Finding the biaxial strain in the (001) plane that gives Si3Sn2 (Cm) a chosen volume per atom

We want the volume per atom of Si3Sn2 (Cm) to come to 25.794 Å³, give or take 0.070 Å³, by changing the biaxial strain in the (001) plane. Each run is a calculation with PBE in SIESTA 5.4.2. Only the following settings are available for runs: -2, -1, 0, +1 and +2 %.

Starting at +1 %, we find 26.761 Å³. Here stretching a crystal usually gives it more volume. With the value so far too high, that places the next run at 0 %, and the result there is 26.409 Å³. A straight line through the last two runs reaches the target at about -1.7 %. The nearest available setting is -2 %, which gives 25.755 Å³. That is within the tolerance, and the search is complete.